**Finding the biaxial strain in the (010) plane that gives WMoN2 (Pmm2) the wanted volume per atom**

We look for the biaxial strain in the (010) plane at which WMoN2 (Pmm2) has a volume per atom of 10.33 Å³, within 0.01 Å³, and run PBE calculations in CP2K to find it. We pick the answer from -1, -0.5, 0, +0.5 and +1 %, because those are the only settings we can run.

Starting at 0 %, we obtain 10.26 Å³. The current value is too low. Physics tells us that stretching a crystal usually gives it more volume. On that basis we pick +0.5 % next and get 10.33 Å³. That is within the tolerance, so no further runs are needed.